A value of the thickness of a film with (100) faces is sought for which ZnHgF4 (Cmmm) has a mean nearest-neighbour distance of 2.0918 Å, within 0.0020 Å. The mean nearest-neighbour distance is calculated with PET-MAD-S 1.6 using UPET. Runs are limited to the following settings: 3.5, 7, 10.5 and 14 Å.

At 10.5 Å, a value of 2.0789 Å is obtained. As the result is too low and a single run does not indicate the direction, a second calculation is performed at 3.5 Å, yielding 2.1078 Å. As the target is enclosed by the runs at 3.5 Å and 10.5 Å, the intermediate setting 7 Å is chosen. It gives 2.0913 Å. With this result inside the tolerance, the search is complete after three runs.